The task is to find which of 8 crystals that contain antimony has an elastic constant C13 of 89.7 GPa, within 0.8 GPa. The elastic constant C13 is calculated for one candidate at a time, with PET-OMat-S in UPET 0.3.1. The table below shows the volume per atom for each candidate. These values come from earlier calculations.

```
candidate   structure  volume per atom (Å³)
Al2InSbAs2       P3m1                  27.6
CuAuSb         P4/nmm                  19.1
Al3Ga4Sb7         R3m                  30.1
In8Sb3As4N       P3m1                  30.4
Al5Sb3As2       I-4m2                  27.4
AlGa3SbAs3       P3m1                  25.4
Ga7Sb6P           R3m                  28.7
Ba2SbI           P3m1                  53.4
```

Earlier results cover crystals that contain antimony. In them, a lower elastic constant C13 usually accompanies a larger volume per atom. That trend guides which candidate comes next.

The search starts with Ba2SbI. The result is 12.9 GPa. The result is too low. Next comes AlGa3SbAs3, with a smaller volume per atom of 25.4 Å³. Its value is 25.0 GPa. The result is below the target. So a crystal with a smaller volume per atom comes next: CuAuSb, at 19.1 Å³. It yields 89.9 GPa. This is the crystal sought. The search is complete.